**Picking a crystal from crystals of space group Imm2 by its density**

In this example we had 9 crystals of space group Imm2 and wanted to find one with a density of 5.488 g/cm³, within 0.100 g/cm³. We calculated the density with PBE in CP2K, one candidate at a time. The table below lists the mean atomic mass of each candidate, which was already known before the search.

```json
[
  {"candidate": "B3AsN2", "mean atomic mass (u)": 22.56},
  {"candidate": "AlGa3InP5", "mean atomic mass (u)": 50.58},
  {"candidate": "Al2GaAsP2", "mean atomic mass (u)": 43.43},
  {"candidate": "Ti2W2CN", "mean atomic mass (u)": 81.57},
  {"candidate": "La2AlPtSi2", "mean atomic mass (u)": 92.68},
  {"candidate": "Ga2BSb2As", "mean atomic mass (u)": 78.12},
  {"candidate": "AlGa3InAs5", "mean atomic mass (u)": 72.56},
  {"candidate": "SnPb2Te2Se", "mean atomic mass (u)": 144.55},
  {"candidate": "AlGa3InN5", "mean atomic mass (u)": 42.10}
]
```

Among crystals of space group Imm2, a higher mean atomic mass had mostly gone together with a higher density in earlier results. This pattern helped us decide which candidate to try.

The search started with SnPb2Te2Se. The calculation gave 7.140 g/cm³.

We were above the target. Following the rule of thumb, we tried La2AlPtSi2, whose mean atomic mass of 92.68 u is lower. The result was 6.711 g/cm³.

The last value was too high, so we looked for a lower mean atomic mass. With 72.56 u, AlGa3InAs5 fit, and it gave 4.822 g/cm³.

A straight line through the last two results gave about 79.65 u for the mean atomic mass we needed. The closest candidate still available was Ga2BSb2As, at 78.12 u, and it gave 5.433 g/cm³.

The value lay within the tolerance, so this crystal was the one, and the search was complete after four runs.